Among 8 films with (110) faces that contain fluorine, we want one whose ionisation energy is 5.9 eV, within 0.1 eV. The ionisation energy comes from PBE calculations in SIESTA 5.4.2, one crystal at a time.

The table below shows the mean nearest-neighbour distance for each candidate. These values come from earlier calculations.

| candidate | crystal structure | film | mean nearest-neighbour distance (Å) |
|---|---|---|---|
| Cs2SiF6(110) | Fm-3m | 9.4 Å | 2.04 |
| K2NaF3(110) | – | 11 Å, Na at the surface | 2.49 |
| SrF2(110) | fluorite | 10.2 Å | 2.48 |
| LiAlF4(110) | – | 9 Å, F at the surface | 1.74 |
| Li3Al3Br2F10(110) | – | 9 Å, Br at the surface | 1.81 |
| KF(110) | – | 11 Å, K at the surface | 2.61 |
| Li3Al3Cl2F10(110) | – | 9 Å, Cl at the surface | 1.80 |
| K2AgF3(110) | – | 11 Å, Ag at the surface | 2.54 |

We use a trend from earlier results. In films with (110) faces that contain fluorine, a larger mean nearest-neighbour distance usually comes with a lower ionisation energy.

1. First we calculate Li3Al3Br2F10(110). Its ionisation energy is 7.1 eV.
2. Too high. We move to a larger mean nearest-neighbour distance and choose Cs2SiF6(110), whose mean nearest-neighbour distance is 2.04 Å. The result is 7.6 eV.
3. Cs2SiF6(110) gives a result further from the target. This contradicts the rule of thumb. Other things besides the mean nearest-neighbour distance matter. We keep searching. With the result too high, the search moves to K2NaF3(110), whose mean nearest-neighbour distance of 2.49 Å is larger, and obtains 5.9 eV.

So this crystal is the one we wanted. We stop.